Setting the pressure to reach a wanted lattice parameter a for BaTiO3 (R3m)

Here is a search problem. For BaTiO3 (R3m), at which pressure does the lattice parameter a come to 5.657 Å within 0.005 Å? The runs use PW91 in SIESTA 5.4.2. Only the settings 0, 2.5, 5 and 7.5 GPa are open to us, so we work with these.

The first run, at 0 GPa, gives 5.727 Å. With the result too high, we use a piece of physics: pressure usually shortens the lattice parameters. That puts the next setting at 5 GPa, and the calculation gives 5.654 Å. This meets the target of 5.657 Å within the tolerance, which took two runs in all. To hit 5.657 Å exactly, interpolation between the runs suggests a setting of about 4.79 GPa.